# Finding a crystal with a set volume per atom among crystals that contain lutetium

The question is which of 12 crystals that contain lutetium has a volume per atom of 22.571 Å³, within 0.700 Å³. I answer it by calculating the candidates one after another with PBE+D3(BJ) in VASP.

The candidates are listed below with their known values of mean atomic mass.

| candidate | mean atomic mass (u) |
|---|---|
| LuNbP2I2 (Pm) | 97.3 |
| Lu2SeS2 (P-3m1) | 98.6 |
| LuAuH2F2 (R3m) | 68.7 |
| LuTe (WC type) | 151.3 |
| LuNbSe6 (Pm) | 92.7 |
| LuScI2O2 (P4mm) | 84.3 |
| LuYCl6 (C2) | 59.6 |
| LuS (rock salt) | 103.5 |
| LuTe (zinc blende) | 151.3 |
| LuNbS6 (Pm) | 57.5 |
| LiLuH2F2 (R3m) | 37.0 |
| LuAlO3 (P3m1) | 50.0 |

Earlier results for crystals that contain lutetium show that those with a higher mean atomic mass mostly have a larger volume per atom, and I used this to guide my choice.

I started with LuNbP2I2. Its volume per atom comes out as 26.346 Å³. The value is above the target. I therefore chose LuScI2O2, with its lower mean atomic mass of 84.3 u, and got 21.319 Å³. From a linear estimate over the last two runs, the mean atomic mass should be about 87.5 u. The closest remaining candidate is LuNbSe6 at 92.7 u, which gives 22.242 Å³. I therefore ended the search here, since this is the crystal I set out to find.